**Search for the biaxial strain in the (0001) plane that sets the density of InAlSb2 (P3m1)**

At what biaxial strain in the (0001) plane does the density of InAlSb2 (P3m1) reach 4.603 g/cm³, within 0.010 g/cm³? Calculations with PBE in CP2K 2026.2 are used to answer this. The available settings are limited to -1.2, 0, +1.2 and +2.4 %.

The first run, at -1.2 %, gives 4.873 g/cm³. The value so far is too high. Since stretching a crystal usually lowers its density, the next setting is +1.2 %, which gives 4.696 g/cm³.

Drawing a straight line through the last two results gives about +2.5 % for the target. We use +2.4 %, the nearest available setting, and obtain 4.605 g/cm³. The target value 4.603 g/cm³ is reached within the tolerance, which ends the search.

The following table collects every run described above, ordered as they were carried out.

<table>
<tr><th>strain (%)</th><th>density (g/cm³)</th></tr>
<tr><td>-1.2</td><td>4.873</td></tr>
<tr><td>1.2</td><td>4.696</td></tr>
<tr><td>2.4</td><td>4.605</td></tr>
</table>